## The biaxial strain in the (001) plane at which SnO2 (P4_2/mnm) reaches a target minimum direct gap

The question here is which biaxial strain in the (001) plane sets the minimum direct gap of SnO2 (P4_2/mnm) to 2.495 eV, within 0.020 eV, and we answer it with HSE06@PBE calculations in GPAW 26.7.0. The crystal structures come from an earlier relaxation with PBEsol. Calculations are possible at 0, +1.2, +2.4 and +3.6 % and at no intermediate or further settings.

The search begins at 0 %, where the result is 2.724 eV. A first result above the target at the outermost setting leaves only one direction open. The search therefore turns to +2.4 % and finds 2.486 eV. This lies within the tolerance of the target, so the search ends.